# Candidates among crystals that contain chlorine for a wanted maximum zone-centre phonon frequency without LO shift

Here is how I searched 15 crystals that contain chlorine for a maximum zone-centre phonon frequency without LO shift of 189 cm⁻¹, within 30 cm⁻¹. The runs used PET-OMat-S in UPET 0.3.1, one candidate at a time. Here is the mean nearest-neighbour distance of each candidate from earlier calculations.

| candidate | mean nearest-neighbour distance (Å) |
|---|---|
| VCrCl2F6 (Fm-3m) | 2.184 |
| TaClF3 (cubic perovskite) | 2.214 |
| Li2AsH2Cl (Pmm2) | 1.957 |
| CrBrCl (P4/nmm) | 2.792 |
| Li4PCl (R-3m) | 2.452 |
| Na6HS2Cl (C2) | 2.490 |
| Na5Br2Cl3 (Immm) | 2.873 |
| Sn2NCl (P-4m2) | 2.400 |
| La2Mn2N3Cl3 (P-6m2) | 2.293 |
| Li6NCl3 (I4/m) | 2.087 |
| Sc2TiS4Cl2 (I4/mmm) | 2.427 |
| Ni2PCl (P-4m2) | 2.210 |
| Li2CoCl4 (Cmmm) | 2.484 |
| K2AuPCl6 (Fm-3m) | 2.679 |
| KBa2PCl2 (P-6m2) | 3.216 |

I chose by mean nearest-neighbour distance. In earlier results for crystals that contain chlorine, crystals with a larger mean nearest-neighbour distance mostly have a lower maximum zone-centre phonon frequency without LO shift.

I started with TaClF3, which gave 372 cm⁻¹. Too high. Next was La2Mn2N3Cl3, with a larger mean nearest-neighbour distance of 2.293 Å. The result was 557 cm⁻¹. La2Mn2N3Cl3 went the wrong way, despite the rule of thumb. Mean nearest-neighbour distance clearly isn't the whole story. The search continued. To bring the value down, I pick Na6HS2Cl, with a larger mean nearest-neighbour distance (2.490 Å), and get 844 cm⁻¹. The rule of thumb failed for Na6HS2Cl. Its result moved away from the target, so mean nearest-neighbour distance doesn't decide everything. The search went on. Since the result was too high, we chose Na5Br2Cl3, with a larger mean nearest-neighbour distance of 2.873 Å. It gave 204 cm⁻¹. This one fits, so I stopped here.